## Choosing the pressure that gives CdBr2 (R-3m) a wanted lattice parameter c

The task is to find the pressure that gives CdBr2 (R-3m) a lattice parameter c of 17.907 Å. The result may differ from the target by 0.080 Å. Each run uses PBE+D3(BJ) in VASP 6.6.1. Calculations are available only at 0, 1, 2 and 4 GPa.

The first run is at 0 GPa. It gives 18.861 Å. The current value is too high. From physics, pressure usually shortens the lattice parameters. The search therefore moves to 1 GPa. This run gives 18.367 Å. A straight line through the last two runs reaches the target at about 1.9 GPa. The nearest available setting is 2 GPa. It gives 18.066 Å. The last step helped but did not go far enough. The next run, at 4 GPa, goes further. It gives 17.691 Å. No available setting meets the target. The results for 2 GPa and 4 GPa lie on either side of 17.907 Å. Both miss the tolerance. The closest is 2 GPa, which gives 18.066 Å. Straight-line interpolation puts the target at about 2.8 GPa.